Searching among crystals that contain carbon for a crystal with a chosen density

This workflow searches 11 crystals that contain carbon for one whose density equals 10.7 g/cm³ to within 0.3 g/cm³, calculating candidates one after another with PBE in VASP 6.6.1.

The mean atomic mass of every candidate is already known and is listed in the table below.

```
candidate  structure  mean atomic mass (u)
GePb4C3           Cm                117.18
NbSi4SnC4       Imm2                 37.20
VGaGeC           R3m                 51.33
TaNbC2          Pmm2                 74.47
PbCO4         P4/nbm                 47.20
Si2SnCO8          P3                 26.24
ZnCo3C         Pm-3m                 50.84
HfTaNbC3        I4mm                 81.40
ZrHfNbCN2       Pmmn                 67.11
Hf2NbC3        P-3m1                 80.99
CeB5C           P4mm                 29.45
```

In earlier results for crystals that contain carbon, crystals whose mean atomic mass is higher mostly have a density that is higher, which serves as a guide for the selection.

Starting the search, PbCO4 is calculated first and gives 6.8 g/cm³. This is too low, so the next candidate should have a higher mean atomic mass. The choice is HfTaNbC3, whose mean atomic mass is 81.40 u, and it gives 11.6 g/cm³. A linear estimate based on the last two results points to a mean atomic mass of about 74.99 u, so TaNbC2, whose mean atomic mass of 74.47 u is nearest among those left, is calculated next. It gives 10.6 g/cm³. This crystal is therefore the one the search was looking for, and the search ends after three runs.